# Which strain along [100] under uniaxial stress gives Ga3In2As3N2 (Imm2) the mean nearest-neighbour distance we want

So for Ga3In2As3N2 (Imm2), we're looking for the strain along [100] under uniaxial stress where the mean nearest-neighbour distance comes out at 2.2912 Å, within 0.0004 Å. The runs are PET-MAD-S 1.6, done in UPET 0.3.1. The choices are -1, -0.5, 0, +0.5 and +1 %. Those are the only settings we can run.

Let's begin at -1 %. We get 2.2828 Å. Right now we are too low. Here is the physics: stretching a crystal usually moves its atoms apart. That points to -0.5 %. The result is 2.2855 Å.

The straight line through the last two results reaches the target near +0.56 %. So next is +0.5 %, the closest we have. That gives 2.2898 Å. A linear estimate from the last two runs says about +0.83 %. Closest available is +1 %. It gives 2.2913 Å. That is close enough to 2.2912 Å. The search is done after four runs.

Here is the full list of runs, in the order they were done.

| strain (%) | mean nearest-neighbour distance (Å) |
|---|---|
| -1 | 2.2828 |
| -0.5 | 2.2855 |
| 0.5 | 2.2898 |
| 1 | 2.2913 |